Dependence of the ionisation energy of Hf3TeSe5 (single layer) on the strain along a shortest lattice vector under uniaxial stress

The question here is which strain along a shortest lattice vector under uniaxial stress gives Hf3TeSe5 (single layer) an ionisation energy of 5.723 eV, within 0.003 eV. It is answered by a series of HSE06@PBE calculations in GPAW. All structures had first been relaxed using PBE, and these calculations start from the relaxed geometries. Calculations are available only at the settings -1.6, -0.8, 0, +0.8 and +1.6 %.

Starting at 0 %, the calculation produces 5.714 eV. Since the result is too low and its dependence on the setting is not yet known, a second calculation is made at +1.6 %, giving 5.729 eV.

A straight line fitted to the previous two runs crosses the target at about +0.96 %. The next calculation uses the closest available setting, +0.8 %, and yields 5.722 eV. This is close enough to the target of 5.723 eV, and the search stops.